I searched 13 crystals of space group Pmm2 for one with a maximum zone-centre phonon frequency without LO shift of 421.7 cm⁻¹, allowing 30.0 cm⁻¹ either way. The maximum zone-centre phonon frequency without LO shift of each candidate came from a separate PET-MAD-S 1.6 calculation in UPET 0.3.1. What we did know from the start is the mean atomic mass of each crystal:

| candidate | mean atomic mass (u) |
|---|---|
| NbV3C2N2 | 37.22 |
| Cd4SeS3 | 78.10 |
| CdHg3Te3S | 141.13 |
| NbW3C2N2 | 87.06 |
| Si3PbC4 | 42.44 |
| CuAg5Sb2 | 105.80 |
| Cu3Ag3Sn2 | 93.96 |
| KYPt2Sb2 | 126.95 |
| CaZr2PbS6 | 62.21 |
| CaGeCS | 39.19 |
| Hg4SeS3 | 122.19 |
| SiC | 20.05 |
| Zn4SeS3 | 54.58 |

The choice is guided by earlier results for crystals of space group Pmm2: in those, a higher mean atomic mass mostly came with a lower maximum zone-centre phonon frequency without LO shift.

For the first run I took Cu3Ag3Sn2, and the result is 184.0 cm⁻¹. The result is below the target. I therefore moved to a crystal with a lower mean atomic mass, namely CaZr2PbS6 (62.21 u), which gives 412.3 cm⁻¹. This crystal is the answer, since its result is within the tolerance of the target.